### The lattice parameter c of NbSnSe2S2 (P3m1) as the pressure is varied

In this exercise we ask at which pressure the lattice parameter c of NbSnSe2S2 (P3m1) reaches 11.5170 Å, within 0.0300 Å. We answer the question with PBE+D3(BJ) calculations in VASP. For this task, the runs have been set up at 0, 2, 4 and 8 GPa and at no other settings.

As a starting point we take 2 GPa, and the result is 11.6870 Å. Since the value is too high and pressure usually shortens the lattice parameters, there is no need to test settings on the other side. The next run, at 4 GPa, produces 11.5105 Å. This meets the target of 11.5170 Å within the tolerance, and the search is complete.